ZrSnTe4 (P-3m1): search over biaxial strain in the (0001) plane for a target density

Target for ZrSnTe4 (P-3m1): a density of 6.04 g/cm³, within 0.01 g/cm³. I change the biaxial strain in the (0001) plane and calculate each setting with rVV10 in the unnamed code. My runs have to be done at one of -0.5, 0, +0.5 and +1 %.

Starting at 0 %, I get 6.10 g/cm³.

The current value is too high, and stretching a crystal usually lowers its density. That points me to +0.5 %, which came out at 6.07 g/cm³.

The linear estimate from the last two runs is about +1.00 %. I used +1 %, the closest setting, and got 6.04 g/cm³.

Close enough to 6.04 g/cm³. Search done.